Target: a band gap of 1.8 eV, within 0.1 eV, among 10 crystals that contain gallium. Each candidate is calculated in turn using r2SCAN in VASP 6.6.1. Below is the formation energy of each candidate, taken from earlier calculations.

| candidate | structure | formation energy (eV/atom) |
|---|---|---|
| LaScGa2O6 | I-42m | -2.8496 |
| GaAlSb2 | C222 | 0.0828 |
| GaCuHg2Se3S | Cc | -0.4055 |
| ScGaN2 | C2/m | -1.1599 |
| Al2Ga3InN6 | P31m | -0.9170 |
| Al2Ga3InP3N3 | P31m | -0.5590 |
| Ga2In2SbAsP2 | Cm | -0.3263 |
| Y5Ga3 | P6_3/mcm | -0.6047 |
| Sc3Ga2InN6 | C2 | -1.1027 |
| Sc2GaInN4 | P4mm | -1.0875 |

Earlier results suggest that, within crystals that contain gallium, the band gap is mostly smaller where the formation energy is higher. This informs the next choice. First comes GaCuHg2Se3S. Its band gap is 0.0 eV. The last result is too low, so a crystal with a lower formation energy comes next: ScGaN2, at -1.1599 eV/atom. It gives 1.6 eV. Below target. Next is LaScGa2O6, whose formation energy is lower, at -2.8496 eV/atom. It returns 3.6 eV. Search closed without a match. On the results so far and the rule guiding the search, the wanted crystal should have a formation energy between -2.8496 eV/atom and -1.1599 eV/atom, but none of the untried candidates falls within that range. The nearest result was that of ScGaN2, at 1.6 eV.